Our target is a band gap of 1.27 eV for Si2GeSn3N8 (Pm), within 0.01 eV. We vary the share of Sn replaced by Zr and calculate each setting with PBE in VASP. Runs are available at 0, 33.3, 66.7 and 100 % and at no other setting, so the answer must be one of these.

Our first setting is 33.3 %. It gives 1.30 eV. Too high. With only one run we lack a direction, so we calculate at 0 % and find 1.23 eV. No available setting meets the tolerance. The target of 1.27 eV falls between 0 % and 33.3 %, of which 33.3 % comes closer with 1.30 eV. Interpolating linearly between them, we expect the target at roughly 19 %.